We want a crystal among 13 crystals that contain platinum whose maximum zone-centre phonon frequency without LO shift is 217 cm⁻¹ to within 6 cm⁻¹. Each candidate is calculated separately with MACE-MPA-0 in MACE 0.3.16.

From earlier calculations, the candidates have the following mean nearest-neighbour distances:

| candidate | mean nearest-neighbour distance (Å) |
|---|---|
| PtRhPb4 (Cmme) | 2.951 |
| Pd5PtGe3 (Amm2) | 2.538 |
| Fe2Ni5Pt (Cmmm) | 2.514 |
| MnCo4Pd2Pt (Pmmm) | 2.626 |
| Mn2FeNi12Pt (Pmmm) | 2.508 |
| Zr4ZnPt (C2/m) | 2.907 |
| Fe4Co3Pt (P4/mmm) | 2.497 |
| Fe2NiPt (Pmmm) | 2.543 |
| Co3Pt (Cu3Au type) | 2.588 |
| MnFe3Ni5Pt3 (Pmmm) | 2.536 |
| PtIrRu2Si4 (Pm) | 2.431 |
| GaCuPt (half-Heusler) | 2.502 |
| Al2CoPt (P3m1) | 2.511 |

Among crystals that contain platinum, a larger mean nearest-neighbour distance has mostly gone with a lower maximum zone-centre phonon frequency without LO shift in earlier results, and the search uses this.

1. We begin with Al2CoPt. Its maximum zone-centre phonon frequency without LO shift comes out as 349 cm⁻¹.
2. The result lies above the target. A crystal with a larger mean nearest-neighbour distance comes next, PtRhPb4 (2.951 Å), and gives 113 cm⁻¹.
3. The last result is below the target, so MnCo4Pd2Pt follows, whose mean nearest-neighbour distance of 2.626 Å is smaller. It yields 216 cm⁻¹.

This crystal is the one that was looked for, so the search ends after three runs.